# Which of the crystals that contain zirconium has the wanted formation energy

Question: which of 15 crystals that contain zirconium has a formation energy of −2.0801 eV/atom, within 0.1000 eV/atom? Formation energy was calculated one candidate at a time with PBEsol in GPAW.

Each candidate already has a calculated mean nearest-neighbour distance from earlier work. These are the values:

```
candidate   structure  mean nearest-neighbour distance (Å)
Zr7WN8          P-3m1                               2.2619
ZrAl2Ru3        P-3m1                               2.6003
ZrSnPb2O6        I4mm                               2.1339
ZrNiPd2Ge4         Pm                               2.4542
Ba2ZrPbO6       Fm-3m                               2.2604
Zr5Bi4       P6_3/mcm                               2.9608
BaSrZrHfO6      F-43m                               2.2446
ZrHfC2           Imma                               2.3167
ZrTiSi2          P2/m                               2.6197
Zr3HfRe8         P3m1                               2.7306
Zr3SnO8         Pm-3m                               2.1915
ZrTiSiGe         Pmmm                               2.6870
Ba2ZrSnS6      P4/mmm                               2.6936
Zr3TiSi4           Pm                               2.5599
ZrGa             Pnma                               2.6621
```

Among crystals that contain zirconium, a larger mean nearest-neighbour distance has mostly gone with a higher formation energy in earlier results, so the search uses that.

I started with Zr3HfRe8. Result: −0.3557 eV/atom.

Too high, so next a crystal with a smaller mean nearest-neighbour distance: ZrHfC2 (2.3167 Å), which gives −0.9714 eV/atom.

Since the value is too high, a smaller mean nearest-neighbour distance is needed. ZrSnPb2O6, with 2.1339 Å, gives −2.0157 eV/atom.

That is close enough to −2.0801 eV/atom to be within the tolerance, so this crystal is the one sought.